**Data on MgB2 (P6/mmm): density versus pressure**

This section follows a search for the pressure that brings the density of MgB2 (P6/mmm) to 2.96 g/cm³, with a tolerance of 0.02 g/cm³, based on r2SCAN runs in the unnamed plane-wave code. Runs are available at 0, 5, 10 and 20 GPa and at no other settings, which means the setting in question can only be one of these.

At 0 GPa, the first value obtained is 2.66 g/cm³. It is known that pressure raises the density. With the current value too low, this pointed the search toward 5 GPa, and the run there gave 2.75 g/cm³. A straight line through the last two runs reaches the target at about 16.7 GPa, so the nearest available setting, 20 GPa, is taken next and gives 2.97 g/cm³. This lies within the tolerance, so the search ends here after three runs.